The aim is a mean nearest-neighbour distance of 2.4010 Å (tolerance 0.0020 Å) for FeCoSi (P-3m1), to be reached by varying the biaxial strain in the (0001) plane. Calculations use PET-OMat-S in UPET. Calculations are available only at -1.2, 0, +1.2 and +2.4 %.

The search begins at +2.4 %, with a result of 2.4082 Å. +1.2 % is chosen next because the value is too high and stretching a crystal usually moves its atoms apart. This run gives 2.4004 Å. This value falls inside the tolerance, which concludes the search. An interpolation between runs gives about +1.29 % for exactly 2.4010 Å.